The aim is to find the thickness of a film with (111) faces that gives Li2Se (antifluorite) an electron affinity of 1.19 eV, to within 0.01 eV. We run calculations with HSE06 in VASP to find it. The crystal structures were relaxed with PBEsol before these calculations. Only the following settings are possible for the runs: 6.9, 10.3, 13.7 and 17.2 Å.

The first result, at 6.9 Å, is 1.27 eV. The search started at one end of the range, and the result was too high. That leaves only the settings on one side. I chose 13.7 Å for the next run. The result was 1.15 eV. The target falls between the runs at 6.9 Å and 13.7 Å. The next run is at 10.3 Å, in between. It gives 1.19 eV. So the target of 1.19 eV is met within the tolerance. It took three runs.